**Search over share of S replaced by Se for a target mean nearest-neighbour distance in SnS2 (single layer)**

Calculations with r2SCAN in VASP were used to determine at which share of S replaced by Se the mean nearest-neighbour distance of SnS2 (single layer) comes to 2.63 Å, within 0.01 Å. Runs are available at 0, 37.5, 50, 75 and 100 % and at no other settings, which means the setting in question can only be one of these.

A first calculation at 100 % yields 2.72 Å. The first run sat at one end of the available settings, and its value came out too high. That left settings on one side only, so the search moved to 50 %, which gave 2.63 Å. The result is within the tolerance of the target, which concludes the search.